The aim of this search is the biaxial strain in the (001) plane that brings the volume per atom of HfO2 (Pca2_1) to 10.57 Å³ within 0.03 Å³. All runs use PET-OMAD-S in UPET. I have set up calculations at -3.6, -2.4, -1.2 and 0 % only. Settings between these values are not possible.

I started at -1.2 %, which gives 10.75 Å³. The value so far was too high. Since stretching a crystal usually gives it more volume, I moved to -2.4 %, on the side this points to, and obtained 10.57 Å³. With that, the target of 10.57 Å³ is met within the tolerance, after two runs in total.